Out of 11 crystals that contain fluorine, which one has a volume per atom of 16.105 Å³ (within 0.300 Å³)? To find out, we calculated the volume per atom for the candidates one after the other, using r2SCAN+rVV10 in VASP. We already have the mean atomic mass for all candidates. It is given in the following table.

```
candidate         structure  mean atomic mass (u)
TlF                    Pbcm                111.69
LaOF           half-Heusler                 57.97
MgF2               fluorite                 20.77
CaClF                P4/nmm                 31.51
CaF2               fluorite                 26.02
KZnF3      cubic perovskite                 32.29
TaTeF2               P4/mmm                 86.64
SrF2               fluorite                 41.87
KNiF3      cubic perovskite                 30.96
CsCaF3     cubic perovskite                 46.00
K2NaRhF6              Fm-3m                 31.81
```

Previous results for crystals that contain fluorine suggest that the mean atomic mass and the volume per atom tend to rise together: a higher mean atomic mass mostly means a larger volume per atom. We let this guide our choice.

We started with K2NaRhF6, which gives 14.147 Å³.

That falls short of the target. Moving to a higher mean atomic mass, we tried CsCaF3 at 46.00 u, which gives 18.183 Å³.

Drawing a straight line through the two latest results, we expect the target near a mean atomic mass of 38.69 u. The closest remaining candidate is SrF2 at 41.87 u, which gives 16.035 Å³.

This matches 16.105 Å³ within the tolerance, so the search is over.